The aim is to find the biaxial strain in the (0001) plane at which Zn4GaInO7 (P6_3/mmc) has a volume per atom of 12.65 Å³, to within 0.03 Å³. Calculations use PET-OMat-S in UPET. We can run the calculation at -1.2, 0, +1.2 and +2.4 %, but not at any other setting.

The first run, at +1.2 %, gives 12.49 Å³. The value so far is too low. Since stretching a crystal usually gives it more volume, the next run moves to +2.4 %. It gives 12.66 Å³. That meets the target of 12.65 Å³ within the tolerance. The search ends after two runs.